Using PBEsol in VASP, we search for the strain along [001] under uniaxial stress at which the uniaxial stress of LaScNb2O8 (I-4) lies within 0.5 GPa of 1.9 GPa. In this exercise the calculations can be carried out only at the settings -3, -1.5, +1.5 and +3 %, so the answer must be chosen from among these values.

We begin at -1.5 % and obtain -2.3 GPa. So far the value is too low. Since more stretching needs more tensile stress, the next setting should lie on the side that corrects this, and we therefore try +3 %, which gives 4.1 GPa. The straight line through the two latest runs meets the target at about +1.5 %. Taking the nearest available setting, +1.5 %, we find 2.2 GPa. The result lies within the tolerance, and the search for 1.9 GPa is complete after three runs.